This search looked for the share of Br replaced by Cl that gave CrBrO (single layer) a band gap of 0.64 eV, within 0.01 eV. The band gap was calculated with PBEsol, using the unnamed code. We were able to run the calculations at 0, 25, 50, 75 and 100 % and at no other settings.

The first setting tried was 75 %, and the result was 0.60 eV. The value was below the target. Since one run could not show the direction, a second run was made at 50 %, which gave 0.56 eV.

Since the last step went in the wrong direction, the next run was made on the other side, at 100 %, and gave 0.64 eV. This was within the tolerance of the target, so the search ended.